To identify which of 8 crystals that contain tellurium reaches a band gap of 1.881 eV within 0.070 eV, the band gap is calculated candidate by candidate with HSE12s as implemented in the unnamed plane-wave code.

For all candidates the mean atomic mass is available beforehand, as given below.

| candidate | mean atomic mass (u) |
|---|---|
| GaCuTe2 (I-42d) | 97.1 |
| CdAu2SnTe4 (I-42m) | 141.9 |
| CdAu2GeTe4 (I-42m) | 136.2 |
| CdAu2SiTe4 (I-42m) | 130.6 |
| Cu4SiGeTe6 (Cm) | 93.4 |
| Ga2Cu2Te3S (C2) | 85.2 |
| Ga2Cu2TeS3 (C2) | 61.3 |
| GaCuTeS (Cc) | 73.2 |

Among crystals that contain tellurium, a higher mean atomic mass has been found in earlier results to go mostly with a smaller band gap, and the selection was guided accordingly.

The search is begun with Cu4SiGeTe6, giving 0.000 eV. The value is too low, and Ga2Cu2TeS3, having a lower mean atomic mass of 61.3 u, is therefore examined. It gives 2.076 eV. A linear estimate from the two most recent results suggests a mean atomic mass of roughly 64.3 u. The closest candidate left is GaCuTeS, at 73.2 u, which yields 1.869 eV. This crystal meets the target within the tolerance and is thus the one being looked for.